The biaxial strain in the (0001) plane is varied until the density of SrAlSiH (P3m1), calculated with r2SCAN in VASP, lies within 0.01 g/cm³ of 3.15 g/cm³. Calculations are available only at -2.25, -1.5, -0.75 and 0 %.

At 0 %, the first run gives 3.12 g/cm³. The value so far is too low. Since stretching a crystal usually lowers its density, the next setting is −1.5 %, which gives 3.18 g/cm³.

A linear estimate from the last two runs puts the target near −0.75 %. The closest available setting is −0.75 %, which gives 3.15 g/cm³. This is within the tolerance, so the search ends after three runs.